**Search over strain along [001] under uniaxial stress for a target volume per atom of BaNiS2 (P4/nmm)**

I searched for the strain along [001] under uniaxial stress that gave BaNiS2 (P4/nmm) a volume per atom of 20.994 Å³ within 0.020 Å³, calculating each setting with WC in SIESTA 5.4.2. I was limited to runs at -1, 0, +1 and +2 %, so no intermediate settings were tried.

The starting point was 0 %, and the run there gave 20.840 Å³. Since stretching a crystal usually gives it more volume and the current value was too low, the next run went to +1 %. That run gave 20.989 Å³. That matched the target of 20.994 Å³ within the tolerance, so I stopped.